Which biaxial strain in the (100) plane brings the strain normal to the plane of HfPtS4 (P2/m) to a set value?

For HfPtS4 (P2/m), find the biaxial strain in the (100) plane that gives a strain normal to the plane of −1.24 %, to within 0.20 %. You compute each setting with rev-vdW-DF2 in VASP 6.6.1. For this task, you pick your runs from -2.4, -1.2, +1.2 and +2.4 % and from nothing else.

The search begins at +2.4 %, which gives −2.23 %.
The current value is too low. From physics we know that a crystal that is stretched in a plane usually gets thinner across it, so −1.2 % is the sensible next choice. It yields 1.05 %.
The last two runs, joined by a straight line, suggest about +1.3 %. The closest available choice is +1.2 %, and it yields −1.11 %.
With this result the search is complete.